Searching crystals that contain antimony for a given band gap

Which of these 12 crystals that contain antimony has a band gap of 1.10 eV? We accept anything within 0.04 eV and check candidates one by one with WC calculations in GPAW. Before any of this, the structures had already been relaxed with PBEsol.

The mean atomic mass is known for each crystal on the list:

```
candidate,structure,mean atomic mass (u)
AlGa3In2Sb6,P3m1,99.7
NbSbO4,Cmmm,46.4
TiCoSb,half-Heusler,76.2
InAlSb2,P3m1,96.3
Ga2SbAs,F-43m,84.0
Hg2GeSnSb3P,P1,123.6
Ta2NbSbO10,Cm,52.6
Sr3SbN,Pm-3m,79.7
ZrCoSb,half-Heusler,90.6
GaInSbP,R3m,84.3
InAlSb2,Pmn2_1,96.3
GaInSb2,P-4m2,107.0
```

Earlier results for crystals that contain antimony show that those with a higher mean atomic mass mostly have a smaller band gap, and we use this to guide the choice. The first candidate is InAlSb2 (Pmn2_1), which gives 0.42 eV. As the result falls short of the target, TiCoSb, with a lower mean atomic mass of 76.2 u, is calculated next and gives 1.11 eV. This result is close enough to 1.10 eV, which makes it the crystal we were after.